### Si6Ge5C (P3m1): pressure required for a target volume per atom

At what pressure does the volume per atom of Si6Ge5C (P3m1) come to 19.474 Å³, within 0.080 Å³? This is settled by calculations with PBE in GPAW. No settings other than 0, 2, 4 and 6 GPa were accessible to the calculations.

At 6 GPa, the first run yields 18.894 Å³.
The value so far is too low. Since pressure lowers the volume per atom, the next setting is 4 GPa, which gives 19.270 Å³.
Drawn through the last two runs, a straight line meets the target at about 2.9 GPa. The next run is at 2 GPa, the nearest setting, and gives 19.685 Å³.
The target of 19.474 Å³ lies between the results for the neighbouring settings 2 GPa and 4 GPa, yet neither comes within the tolerance. The closer is 4 GPa, with 19.270 Å³, and a straight line between the two results reaches the target at about 3.0 GPa.